Here we search for one setting. What share of Ru replaced by Pt brings the lattice parameter c of Ru (hcp) to 4.289 Å? We accept any result within 0.010 Å. The runs use SevenNet with SevenNet-0. Runs are possible at 0, 25, 75 and 100 %, and at no other setting.

We begin with a run at 75 %. It returns 4.538 Å. That is too high. One run does not tell us which way to go. So we make a second run, at 0 %. It gives 4.293 Å. That is within the tolerance, so the search ends.